**Biaxial strain in the (10-10) plane as a means to set the mean nearest-neighbour distance of ZnSiN2 (R3m)**

The target is a mean nearest-neighbour distance of 1.7891 Å ± 0.0010 Å for ZnSiN2 (R3m). The required biaxial strain in the (10-10) plane is found from PBEsol runs in GPAW 26.7.0. Calculations are available only at -3, -1.5, 0, +1.5 and +3 %.

The run at 0 % returns 1.7814 Å.

The result so far is too low. Given that stretching a crystal usually moves its atoms apart, +1.5 % is run next and yields 1.7853 Å.

The linear estimate is about +3.0 %. Its nearest available setting, +3 %, returns 1.7894 Å.

This meets the target of 1.7891 Å within tolerance, ending the search after three runs.

Runs are summarized below in the sequence in which they were carried out.

```
strain (%)  mean nearest-neighbour distance (Å)
0                                        1.7814
1.5                                      1.7853
3                                        1.7894
```